Among 15 crystals of space group P3m1, one with a transverse speed of sound of 4.684 km/s, within 0.100 km/s, is sought. Candidates are calculated one at a time with PET-MAD-S 1.6 in UPET 0.3.1.

The table gives the known mean atomic mass of each candidate.

| candidate | mean atomic mass (u) |
|---|---|
| WMoSiGe | 95 |
| MgBeHg2Te4 | 118 |
| GaBP2 | 36 |
| TaVSi | 87 |
| MgCu7Se2S6 | 51 |
| CdHg2Se3 | 125 |
| Ge5PbC6 | 54 |
| ZnCdHgTe3 | 127 |
| GaInP2 | 62 |
| La2Au2GeSn | 144 |
| Ga2InAs3 | 80 |
| Hf2WCN2 | 97 |
| Ta2Nb3VN6 | 65 |
| TaNb2Si3C6 | 44 |
| LiInTe2 | 94 |

Among crystals of space group P3m1, a higher mean atomic mass has mostly come with a lower transverse speed of sound in earlier results, which guides the selection.

For La2Au2GeSn, the first candidate, the transverse speed of sound comes out as 1.807 km/s.

This result is too low, so a crystal with a lower mean atomic mass is taken next: Ta2Nb3VN6, with a mean atomic mass of 65 u. It gives 4.618 km/s.

This crystal matches the target, and the search ends here.